The aim is to find the biaxial strain in the (0001) plane at which the volume per atom of Zn7Se3S4 (R3m) reaches 21.344 Å³, within 0.030 Å³. This is determined by calculations with r2SCAN in VASP. Runs can be carried out at -0.8, 0, +0.8 and +1.6 % only.

An initial calculation at +0.8 % yields 21.114 Å³. At this stage the result is too low. It is known that stretching a crystal usually gives it more volume. The search therefore moves to +1.6 %, where the calculated value is 21.351 Å³. The deviation from 21.344 Å³ is within the tolerance. The search is therefore complete after two runs. By interpolation between the runs, exactly 21.344 Å³ corresponds to a setting of approximately +1.576 %.